# Reaching a target mean nearest-neighbour distance in K2ReBr3Cl3 (R3m) by adjusting the shear strain between [0001] and [1-100]

This section asks what shear strain between [0001] and [1-100] brings the mean nearest-neighbour distance of K2ReBr3Cl3 (R3m) to 2.6922 Å. A tolerance of 0.0030 Å applies, and the calculations use MACE-MPA-0 in MACE. The accessible settings are limited to 0, +1.5, +3 and +4.5 %.

At 0 %, the first calculation gives 2.6999 Å.

The first run used an extreme setting, and its value was too high. Only settings on one side therefore remain. The next run uses +1.5 %. It gives 2.6911 Å.

The target of 2.6922 Å is thus met within the tolerance. The search ends after two runs.

By interpolating between the runs, a value of precisely 2.6922 Å is expected near +1.31 %.